Using r2SCAN in VASP, we go through 11 crystals of space group Pmm2 one at a time, looking for an effective electron mass of 0.47 mₑ within 0.02 mₑ. For the structures, we relied on a prior relaxation with PBEsol.

Earlier calculations give us the minimum direct gap of every candidate, listed below.

```
candidate   minimum direct gap (eV)
AlGa2InSb4                      0.6
ScTaPb2O6                       3.1
Ba3ZrTi2O9                      2.9
Y2HSe2I                         0.7
KLaTi2O6                        2.5
KLaZr2O6                        4.0
Ca2HfSnO6                       4.0
Al4SbAs2P                       1.1
KLaHf2O6                        4.4
BaSrZr2O6                       4.1
ZnCdSeS                         1.5
```

We can use a trend from earlier results. For crystals of space group Pmm2, the effective electron mass is mostly larger where the minimum direct gap is larger.

The first candidate, KLaZr2O6, comes out at 0.71 mₑ. Above the target, so we choose KLaTi2O6, whose minimum direct gap of 2.5 eV is smaller, and obtain 0.65 mₑ. The value is too high. Going to a smaller minimum direct gap, the next candidate is ZnCdSeS at 1.5 eV, giving 0.14 mₑ. Let's close this search. Our rule and the runs so far tell us the right crystal should sit between 1.5 eV and 2.5 eV in minimum direct gap. There is no remaining candidate in that interval. Of everything we computed, KLaTi2O6 came closest, with 0.65 mₑ.